### Finding the right biaxial strain in the (010) plane for a chosen density in TiTaRe2 (Pmmm)

We look for the biaxial strain in the (010) plane that gives TiTaRe2 (Pmmm) a density of 16.11 g/cm³, within 0.03 g/cm³. Each run is a PBEsol calculation in SIESTA 5.4.2. Runs were possible at a fixed set of settings only. These were -1, 0, +1 and +2 %.

At 0 %, the calculation gives 16.27 g/cm³. The current value is too high. Here the physics helps, since stretching a crystal usually lowers its density. The next setting is therefore +1 %. It gives 16.09 g/cm³. This is close enough to the target of 16.11 g/cm³. The search stops after two runs.